# Tuning the Fermi velocity of MoP (WC type) by biaxial strain in the (0001) plane

The aim is to find the biaxial strain in the (0001) plane at which the Fermi velocity of MoP (WC type) reaches 6.00 ×10⁵ m/s, within 0.05 ×10⁵ m/s. Calculations with PBE in VASP 6.6.1 answer this. Runs were possible only at the settings 0, +1.2, +2.4 and +3.6 %.

The first run, at +3.6 %, gives 4.91 ×10⁵ m/s. Since the first setting lies at one end of the range, a result that is too low leaves only one side open. The search moves to +2.4 %. This run gives 5.29 ×10⁵ m/s. The last two runs suggest, on a straight line, a setting of about +0.2 %. The closest available choice is 0 %, which gives 6.00 ×10⁵ m/s. The result falls within the tolerance. In total, the search took three runs.

The following table repeats each run from the text above in sequence.

| strain (%) | mean Fermi velocity (×10⁵ m/s) |
|---|---|
| 3.6 | 4.91 |
| 2.4 | 5.29 |
| 0 | 6.00 |